# A beginner's guide to choosing among crystals that contain arsenic by minimum direct gap

Which of 9 crystals that contain arsenic has a minimum direct gap of 0.641 eV, within 0.050 eV? We calculate the minimum direct gap with WC in FLEUR, one candidate at a time. Before these calculations, the crystal structures had been relaxed with a different method, r2SCAN. Each candidate's mean atomic mass is known in advance and appears in the table.

| candidate | mean atomic mass (u) |
|---|---|
| BaMgAsF (P4/nmm) | 63.9 |
| Si3As4 (P-43m) | 54.8 |
| CdSiAs2 (I-42d) | 72.6 |
| Al4GaAsP4 (R3m) | 37.6 |
| InPbAsSe (R3m) | 119.0 |
| SrZn2As2 (P-3m1) | 73.6 |
| KSnAs (P6_3mc) | 77.6 |
| LiZnAs (half-Heusler) | 49.1 |
| GaAs (zinc blende) | 72.3 |

When we look at earlier results for crystals that contain arsenic, a higher mean atomic mass tends to go with a smaller minimum direct gap. That gives us a sensible way to choose.

The first candidate is GaAs, and its minimum direct gap comes out as 0.341 eV. We are below the target, so we go to Si3As4, whose mean atomic mass of 54.8 u is lower. This gives 0.545 eV. A linear estimate from the last two results suggests a mean atomic mass of about 46.6 u. Among the crystals still left, LiZnAs is nearest, at 49.1 u. Its result is 0.561 eV. Too low. The next candidate should have a lower mean atomic mass, so we take Al4GaAsP4, at 37.6 u, and get 1.745 eV. The search is now finished, and it has not found the crystal we were after. From the rule behind the search and the values computed so far, the mean atomic mass should fall between 37.6 u and 49.1 u. Checking the remaining candidates shows that none of them is in this range. The nearest result came from LiZnAs, at 0.561 eV.